Our task is to find, among 11 crystals of space group I422 that contain copper, a crystal with a volume per atom of 20.1 Å³, within 0.3 Å³. Each candidate is calculated in turn with PET-OMat-S, using UPET.

We already know the mean atomic mass of all the candidates, and it is given in the following table.

```
candidate  mean atomic mass (u)
MnIn4Cu                   96.29
NaCuB2Te4                 77.32
Al4CuRu                   45.42
In4CuAu                  119.97
Al4CuIr                   60.62
ZnAl4Cu                   39.48
Ga4CuIr                   89.11
Al4CuPt                   61.09
In4CuAg                  105.12
CuPt4Ir                  172.68
Al4CoCu                   38.40
```

Earlier results for crystals of space group I422 that contain copper show that those with a higher mean atomic mass mostly have a larger volume per atom, and this guides our choice among the candidates.

1. We start with Al4CuRu, whose volume per atom comes out as 15.7 Å³.
2. To raise the result, a candidate with a higher mean atomic mass is selected: In4CuAg (105.12 u), giving 21.9 Å³.
3. A linear estimate from the last two results places the target near a mean atomic mass of 87.79 u. Among those left, Ga4CuIr comes closest with 89.11 u, and the calculation gives 15.9 Å³.
4. If we draw a straight line through the last two results, the target falls at a mean atomic mass of roughly 100.32 u. The closest remaining candidate is MnIn4Cu, at 96.29 u, which yields 20.2 Å³.

The result lies close enough to the target of 20.1 Å³, and this crystal is therefore the one sought.